## Effective electron mass as a selection criterion for crystals that contain zirconium

A crystal is sought among 12 crystals that contain zirconium whose effective electron mass lies within 0.010 mₑ of 0.693 mₑ. The candidates are calculated in turn with PBE, run in GPAW.

Values of band gap, known from earlier calculations, are as follows for each candidate.

| candidate | band gap (eV) |
|---|---|
| ZrGeSn2O8 (I-4) | 1.9 |
| CaZrSO2 (P4/mmm) | 1.9 |
| Sr4ZrHfTi2O12 (I4/mmm) | 2.4 |
| ZrSn2Pb3O9 (Pmm2) | 1.5 |
| Ba2SrZrTi2O9 (Cmmm) | 2.1 |
| ZrGeO4 (Pmn2_1) | 1.8 |
| Zr3SiGe2N8 (C2) | 1.6 |
| ZrHfGeSnO6 (R3m) | 3.2 |
| ZrHf3O8 (P1) | 4.1 |
| BaSrZr2O6 (I-42m) | 3.5 |
| Zr3GeO8 (Cmmm) | 2.3 |
| ZrGeO3 (Amm2) | 2.5 |

The choice is guided by a trend seen in earlier results for crystals that contain zirconium: where the band gap is larger, the effective electron mass is mostly larger. The calculation for ZrHfGeSnO6, the first candidate, gives an effective electron mass of 0.520 mₑ. The result is below the target. The next candidate should have a larger band gap, and BaSrZr2O6 (band gap 3.5 eV) gives 0.690 mₑ. This crystal is the one sought, and the search ends.